Transverse speed of sound across crystals that contain tungsten: finding a suitable candidate

Among 10 crystals that contain tungsten, we want the one whose transverse speed of sound lies within 0.07 km/s of 2.74 km/s. We calculate the transverse speed of sound for one candidate at a time with PBEsol, using the unnamed code.

The volumes per atom of the candidates, known from earlier calculations, are as follows:

| candidate | structure | volume per atom (Å³) |
|---|---|---|
| AlWCN | P3m1 | 11.731 |
| WMoSiGe | Pmm2 | 15.098 |
| IrWGe2 | Heusler | 14.447 |
| TaRuWMo | F-43m | 15.425 |
| WSiN2 | P3m1 | 10.317 |
| Ta3W5 | Im-3m | 16.270 |
| VW2MoC4 | Pmm2 | 9.960 |
| TaWSi2Ge2 | P4/mmm | 14.572 |
| W2SiC | Pmm2 | 12.906 |
| Cs2WCl6 | Fm-3m | 28.976 |

We rely on a trend seen earlier for crystals that contain tungsten: where the volume per atom is larger, the transverse speed of sound is mostly lower. This helps decide which candidate comes next.

Run 1: Ta3W5, giving 2.43 km/s.

Too low. We move to a crystal with a smaller volume per atom, namely IrWGe2 (14.447 Å³), which gives 2.15 km/s.

The rule of thumb failed for IrWGe2, whose result moved away from the target. Volume per atom is only part of the picture, and the search goes on. Since the value is too low, the next choice is WSiN2, whose volume per atom of 10.317 Å³ is smaller. It yields 3.59 km/s.

The last two results, joined by a straight line, indicate a volume per atom of about 12.755 Å³. The next candidate is therefore W2SiC, whose volume per atom of 12.906 Å³ is closest, and the calculation gives 2.75 km/s.

That result is within the tolerance, so this crystal is the one sought.